Among 12 crystals of two elements, one with a density of states near the Fermi level of 0.42 states/eV per atom, within 0.04 states/eV per atom, is sought. Calculations use vdW-DF-cx in Quantum ESPRESSO, one candidate per run. Before the calculations, each structure was relaxed with r2SCAN.

Each candidate's mean atomic mass is known in advance:

| candidate | structure | mean atomic mass (u) |
|---|---|---|
| Al2In | CdI2 type | 56.3 |
| ScTa5 | P-62m | 158.3 |
| NbPt | R-3m | 144.0 |
| YS | zinc blende | 60.5 |
| TiRu | CsCl type | 74.5 |
| La3Tl | Cu3Au type | 155.3 |
| Ge3C | P2_1/m | 57.5 |
| HgTe | rock salt | 164.1 |
| LiHg3 | P6_3/mmc | 152.2 |
| RuMo3 | P2_1/m | 97.2 |
| RuRe3 | P2_1/m | 164.9 |
| NiRu3 | Pmm2 | 90.5 |

Among crystals of two elements, a higher mean atomic mass has mostly gone with a higher density of states near the Fermi level in earlier results. The search uses this to choose candidates.

The search starts with NiRu3: density of states near the Fermi level is 1.02 states/eV per atom. The value is too high. Al2In, whose mean atomic mass is lower at 56.3 u, gives 0.42 states/eV per atom. This is close enough to 0.42 states/eV per atom. The crystal sought has been found after two runs.